The strain along [0001] under uniaxial stress that gives HfN (NiAs type) a chosen density

At what strain along [0001] under uniaxial stress does HfN (NiAs type) have a density of 13.828 g/cm³, within 0.010 g/cm³? PBE runs in CP2K are used to find out. Runs are possible only at -1.6, -0.8, 0, +0.8 and +1.6 %.

The first run, at 0 %, gives 13.759 g/cm³. The value so far is too low. Since stretching a crystal usually lowers its density, the next setting is -1.6 %. It gives 13.907 g/cm³. By a linear estimate, the target lies near -0.75 %. The next run uses the nearest setting, -0.8 %, and returns 13.832 g/cm³. Here the search ends, since the result is within the tolerance.